The goal is to find, among 13 crystals that contain bromine, a crystal with a density of 7.2 g/cm³. A deviation of 0.3 g/cm³ is accepted. The density of each candidate is computed separately with PET-OMAD-S in UPET.

For every candidate, the mean atomic mass is known in advance. It is listed below.

```
candidate      structure  mean atomic mass (u)
Pt2BrN             P-4m2                121.02
Rb4Br3F            Pm-3m                 75.07
LuBr2           fluorite                111.59
Rb2Ge2Br3Cl3       P-4m2                 66.23
YTlBr4              Cmmm                102.15
Au2BrCl             Amm2                127.32
Cs3KBr4            Pm-3m                 94.68
Zn2Hg2As2BrCl       P3m1                 99.64
Ca2BrCl3           P-6m2                 44.40
Cs2Pb2Br3Cl3        P4mm                102.63
Ca4SiIBr3          P-43m                 61.67
Cs3LaBr6           Fm-3m                101.71
Rb2PbPBr            Cmmm                 97.80
```

Within crystals that contain bromine, the mean atomic masses and densities from earlier results mostly rise together. A higher mean atomic mass thus points to a higher density. This guides which candidate is tried next.

The calculation for Au2BrCl comes first. It yields 10.2 g/cm³. The result exceeds the target. So we choose Cs2Pb2Br3Cl3, whose mean atomic mass is lower at 102.63 u. Its result is 4.4 g/cm³. The target is estimated at a mean atomic mass of about 114.55 u by a straight line through the last two points, and LuBr2, with 111.59 u, is the closest remaining choice. It gives 7.1 g/cm³. This crystal fulfils the target of 7.2 g/cm³. The search is complete.